Using LDA in CP2K, we search for the pressure that gives BN (P-6m2) a volume per atom of 7.6 Å³, within 0.1 Å³. Only the settings 0, 2, 4 and 8 GPa were available for the calculations.

Starting with 0 GPa, we get 8.7 Å³. The value so far is too high. Since pressure lowers the volume per atom, the next setting should lie on the side that corrects this, so we try 2 GPa, which gives 8.3 Å³. A straight line through the last two runs reaches the target at about 5.5 GPa. The nearest available setting is 4 GPa, which gives 8.0 Å³. The straight line through the last two points meets the target at roughly 6.7 GPa. At 8 GPa, the closest available setting, the result is 7.6 Å³. That meets the target: at 8 GPa the value is 7.6 Å³, after four runs in total.